Among 8 sheets that contain iodine, I look for a density of states near the Fermi level of 0.59 states/eV per atom within 0.01 states/eV per atom. Each candidate is calculated in turn with LDA in SIESTA. Earlier calculations give the mean nearest-neighbour distance for each candidate, as summarised below.

\begin{tabular}{lrr}
\hline
candidate & form & mean nearest-neighbour distance (Å) \\
\hline
NbWI2N2 & 2 layers & 2.30 \\
Y2C2IBr & single layer & 2.20 \\
CrPI & turned 180°, P over Cr & 2.46 \\
WIN & single layer & 2.30 \\
TaInPI & single layer & 2.59 \\
YCI & 2 layers & 2.23 \\
ScPd5I2 & 2 layers & 2.71 \\
FeI2 & single layer & 2.76 \\
\hline
\end{tabular}

I guide the selection by a trend seen in earlier results for sheets that contain iodine: a larger mean nearest-neighbour distance mostly comes with a higher density of states near the Fermi level. The first candidate is Y2C2IBr, for which I obtain 0.27 states/eV per atom. The value lies below the target, so I select CrPI, with a larger mean nearest-neighbour distance of 2.46 Å. I find 0.59 states/eV per atom. The value agrees with 0.59 states/eV per atom within the tolerance, so this crystal is the answer to the search.